## Adjusting pressure to reach a specified mean nearest-neighbour distance in Zr3HfS8 (P-4m2)

At which pressure does the mean nearest-neighbour distance of Zr3HfS8 (P-4m2) reach 2.516 Å, within 0.001 Å? Calculations with PET-MAD-S 1.6 in UPET are used to find it. The available settings are 0, 1.5, 3 and 6 GPa, and runs at any other setting are not possible.

The search begins at 3 GPa, which gives 2.504 Å.

Because pressure usually brings the atoms closer together, a value that is too low calls for a move toward 0 GPa. That run gives 2.516 Å. That meets the target of 2.516 Å. Search complete.